This section determines the thickness of a film with (110) faces for which GaN (zinc blende) has a mean nearest-neighbour distance of 1.9238 Å, with a tolerance of 0.0008 Å. The calculations were done with UPET 0.3.1 at the PET-OMat-S level. Runs are limited to 4.8, 6.4, 8 and 9.6 Å.

The first run, at 6.4 Å, gives 1.9071 Å. Too low. With a single point the direction is undetermined, so 8 Å is tried next and gives 1.9235 Å. This meets the target of 1.9238 Å within the tolerance, and the search stops here.